Let us find, among 12 crystals of space group R-3m, one whose density is 5.3 g/cm³ within 0.3 g/cm³. We calculate the candidates one by one with r2SCAN in the unnamed plane-wave code.

We already know the mean atomic mass of every candidate, as listed below.

| candidate | mean atomic mass (u) |
|---|---|
| B | 10.8 |
| CuPd | 85.0 |
| ZnBe6Ni | 22.3 |
| LaSiO | 61.0 |
| BaPb3 | 189.7 |
| AuPd | 151.7 |
| In | 114.8 |
| InAgO2 | 63.7 |
| CoAg | 83.4 |
| KLuTe2 | 117.3 |
| AgPd | 107.1 |
| NdSiO | 62.8 |

To choose the next candidate, we use a trend from earlier results for crystals of space group R-3m: where the mean atomic mass is higher, the density is mostly higher too. The first candidate is In. Its density comes out as 7.2 g/cm³. Too high a result points to a lower mean atomic mass, and CuPd, at 85.0 u, is calculated next, yielding 10.6 g/cm³. The value for CuPd went the wrong way. This shows that the mean atomic mass is only a rough guide. Since the result exceeds the target, the next candidate has a lower mean atomic mass. This is ZnBe6Ni (22.3 u), which gives 4.2 g/cm³. Since the result is too low, LaSiO comes next. Its mean atomic mass of 61.0 u is higher. The calculation gives 5.0 g/cm³. This crystal fits the target, and the search is done.